The band gap of Mg3Al2O6 (R3m) as the biaxial strain in the (0001) plane is varied

Using r2SCAN+D4 in VASP 6.6.1, we searched for the biaxial strain in the (0001) plane at which Mg3Al2O6 (R3m) has a band gap of 4.437 eV, within 0.003 eV. Structural relaxation had been done with PBEsol before these calculations. Only -1.6, -0.8, 0, +0.8 and +1.6 % are available as settings for the runs.

The run at 0 % gives 4.406 eV. The value falls short of the target. A second run at −0.8 % gives 4.431 eV. The step was in the right direction but too short. A run at −1.6 % gives 4.439 eV. The result is close enough to 4.437 eV, so no further runs were needed. The exact value of 4.437 eV corresponds to about −1.400 %, interpolated between the runs.